## Finding a target effective electron mass among crystals that contain platinum

This section describes a search among 11 crystals that contain platinum for an effective electron mass of 3.54 mₑ, allowing 0.09 mₑ. Candidates are calculated one at a time with SCAN in VASP 6.6.1. Earlier calculations provide the band gap of every candidate. These values are collected in the following table.

```
candidate,band gap (eV)
Ag2PtF6 (P-3m1),2.290
ZrPtGe (half-Heusler),1.513
Zr4NiPt3Ge4 (R3m),1.085
Ag2PtI3Br (Amm2),0.402
CaPtB2O6 (R-3),2.837
K2PtC2 (P-3m1),0.920
Cs2PtCl6 (Fm-3m),2.420
Cs2PtF6 (P-3m1),3.348
ThPtSn (half-Heusler),0.809
Ti4NiPt3Ge4 (R3m),0.997
Hf4NiPt3Ge4 (R3m),1.006
```

To guide the choice, we rely on earlier results for crystals that contain platinum: in these, a larger band gap is mostly found together with a larger effective electron mass.

1. For K2PtC2, the first candidate, the calculation yields 0.22 mₑ.
2. Since the value is too low, we choose Cs2PtF6, which has a larger band gap of 3.348 eV. The calculation yields 3.48 mₑ.

Since the result falls within the tolerance, the search ends with this crystal.